We looked for a bulk modulus of 69.65 GPa, within 0.90 GPa, among 10 crystals of space group Pmm2 that contain sulfur. One candidate at a time was calculated with Stillinger-Weber in LAMMPS.

The table below lists the volume per atom of each candidate, taken from earlier calculations.

| candidate | volume per atom (Å³) |
|---|---|
| Zn2Cd2SeS3 | 22.9 |
| Cd4TeSeS2 | 27.6 |
| ZnCd3SeS3 | 24.3 |
| CdHgSeS | 26.4 |
| Cd3TeSeS | 28.6 |
| Zn2Hg2Te2SeS | 27.2 |
| Zn4Te3S | 26.1 |
| Cd4TeS3 | 26.9 |
| Cd4TeSe2S | 28.4 |
| Zn3HgSe2S2 | 22.6 |

In earlier results for crystals of space group Pmm2 that contain sulfur, crystals whose volume per atom is larger mostly have a lower bulk modulus. We rely on this trend when selecting candidates.

The first candidate was Zn3HgSe2S2, with a bulk modulus of 76.08 GPa.

Since the value was above the target, we chose a crystal with a larger volume per atom. The choice was ZnCd3SeS3, at 24.3 Å³, which gave 65.02 GPa.

The last two results define a straight line that reaches the target at a volume per atom of about 23.6 Å³. The nearest remaining candidate, Zn2Cd2SeS3 with 22.9 Å³, gave 70.17 GPa.

It is therefore the crystal that was looked for. The search required three runs.